**A chosen volume per atom for MgCdSe2 (R3m), reached by varying the biaxial strain in the (10-10) plane**

At which biaxial strain in the (10-10) plane does the volume per atom of MgCdSe2 (R3m) reach 27.40 Å³, within 0.03 Å³? Calculations with r2SCAN in the unnamed code should answer this. Calculations can be done at -1, -0.5, 0, +0.5 and +1 % and at no other setting.

The search begins at -1 %, with a result of 27.28 Å³.

The value so far is too low. Since stretching a crystal usually gives it more volume, the next setting to try is -0.5 %. It gives 27.41 Å³. That is within the tolerance, so the search stops here.